The task: find the biaxial strain in the (001) plane that gives FeNiB2 (Pmc2_1) a mean nearest-neighbour distance of 1.955 Å, within 0.001 Å. We calculate with PET-MAD-S 1.6 in UPET 0.3.1. Our data set gives results at 0, +0.75, +1.5 and +2.25 % only.

Run one uses 0 % and yields 1.941 Å.

Our current result is too low. Because stretching a crystal usually moves its atoms apart, we choose +1.5 % next. That run gives 1.955 Å.

The result is within the tolerance, so no further run is needed.